# Finding the biaxial strain in the (001) plane at which In5Ni2AuPd2 (Pm) attains a chosen in-plane stress

I sought the biaxial strain in the (001) plane at which the in-plane stress of In5Ni2AuPd2 (Pm) reaches 2.824 GPa within 0.300 GPa, using PBEsol calculations in VASP. Calculations can be carried out only at the following settings: -2, -1, +1 and +2 %.

The initial calculation at -2 % resulted in -3.030 GPa.

Given that more stretching needs more tensile stress, and that the value so far was too low, the appropriate next setting was +1 %. At this setting I found 1.490 GPa.

A linear estimate from the last two runs places the target near +1.9 %. I therefore ran at +2 %, the closest setting available, and obtained 2.954 GPa.

This is close enough to 2.824 GPa to fall within the tolerance, so no further runs were needed.